### Matching a target band gap within crystals of space group Pmm2

11 crystals of space group Pmm2 are candidates. Target band gap: 2.378 eV, within 0.100 eV. Each is calculated in turn with r2SCAN+rVV10 in the unnamed plane-wave code. From earlier calculations, the candidates have the following formation energies.

\begin{tabular}{lr}
\hline
candidate & formation energy (eV/atom) \\
\hline
HfTi2GeO8 & -2.9487 \\
SrZr2PbO6 & -3.1861 \\
ZrTi2Pb3O9 & -2.6500 \\
HfNb2GeO8 & -2.6454 \\
TaSn2BiO6 & -1.7940 \\
HfTi2GeS8 & -1.2254 \\
HfTiPb2O6 & -2.7013 \\
Sr2NbBiO6 & -2.5996 \\
HfTi2GeSe8 & -0.9382 \\
MgSn5O6 & -1.5968 \\
TiTaMo2Te8 & -0.3996 \\
\hline
\end{tabular}

For crystals of space group Pmm2, earlier results link a higher formation energy mostly to a smaller band gap, which guides the next choice. HfNb2GeO8 first: 0.000 eV. The value lies below the target, and a candidate with a lower formation energy is taken: SrZr2PbO6 (-3.1861 eV/atom), which gives 3.875 eV. By a straight line through the last two points, the target lies near -2.9772 eV/atom in formation energy. HfTi2GeO8 (-2.9487 eV/atom) is nearest and gives 2.811 eV. The last two results, joined by a straight line, reach the target at a formation energy of approximately -2.8521 eV/atom. The next candidate is therefore HfTiPb2O6 (-2.7013 eV/atom), giving 2.698 eV. This is too high, so a crystal with a higher formation energy is taken next: ZrTi2Pb3O9, whose formation energy is -2.6500 eV/atom. It gives 2.430 eV. This crystal lies within tolerance of the target, and the search is complete.